To find which of 8 crystals that contain titanium reaches a formation energy of −2.428 eV/atom to within 0.100 eV/atom, candidates were calculated in turn using PBE as implemented in the unnamed code.

Values of the volume per atom from earlier calculations are available for all candidates and are given in the table.

```
candidate               volume per atom (Å³)
Ti3VSi4 (Pmmm)                         14.23
Ti3Co3SiGe2 (P-62c)                    13.52
Zr2TiCrN4 (P2/m)                       10.66
NaSrLaTi4PbO12 (P-42m)                 12.08
TiWO4 (Pmn2_1)                         11.04
ZrTi3O8 (P2/m)                         11.24
Hf2TiNbSi4 (Pmmm)                      16.51
SrTi2SnO6 (I-42m)                      12.20
```

The choice was guided by earlier results for crystals that contain titanium, in which a larger volume per atom usually accompanied a higher formation energy.

The first candidate is Ti3VSi4, whose formation energy comes out as −0.467 eV/atom.

Since the value exceeds the target, the next candidate is TiWO4, whose volume per atom is smaller at 11.04 Å³. Its result is −2.412 eV/atom.

This crystal is therefore the one that was sought, and the search ended there.